Among 12 crystals of two elements, a crystal with a Debye temperature of 520.1 K, within 10.0 K, was sought. Candidates were calculated one after another using WC in Quantum ESPRESSO 7.5. Values of mean atomic mass, available in advance for all candidates, are listed here.

| candidate | mean atomic mass (u) |
|---|---|
| HgS (zinc blende) | 116.33 |
| Al3Rh (Cu3Au type) | 45.96 |
| TiZn3 (Cu3Au type) | 61.00 |
| HgTe (zinc blende) | 164.09 |
| ZrZn3 (Cu3Au type) | 71.84 |
| ScS (rock salt) | 38.51 |
| HgSe (zinc blende) | 139.78 |
| ZnSe (zinc blende) | 72.18 |
| GeSe (rock salt) | 75.80 |
| ZnIn2 (fluorite) | 98.34 |
| LaS (rock salt) | 85.48 |
| PbSe (rock salt) | 143.09 |

For crystals of two elements, earlier results indicated that Debye temperature mostly fell as mean atomic mass rose, with a higher mean atomic mass giving a lower Debye temperature. Candidates were chosen accordingly. HgTe was calculated first and gave 135.7 K. Since the last result fell short of the target, ScS was tried next, as its mean atomic mass of 38.51 u was lower. It gave 514.5 K. Its result lay close enough to the target of 520.1 K, so this was the crystal that was looked for.